## Tuning the in-plane stress of Ti2SiC (R-3m) through the biaxial strain in the (0001) plane

We now ask at which biaxial strain in the (0001) plane the in-plane stress of Ti2SiC (R-3m) reaches 1.943 GPa, to within 0.400 GPa, and we answer this with calculations using SevenNet-l3i5 in SevenNet 0.13.0. We should keep in mind that runs are possible only at -1.6, -0.8, +0.8 and +1.6 %.

Our first run is made at −0.8 % and returns −2.307 GPa. We know that more stretching needs more tensile stress. With the current value too low, this points us toward +0.8 %, and the run there gives 2.105 GPa.

The result therefore lies close enough to the target of 1.943 GPa, and we stop after two runs. If we interpolate between the runs, the value of exactly 1.943 GPa corresponds to about +0.741 %.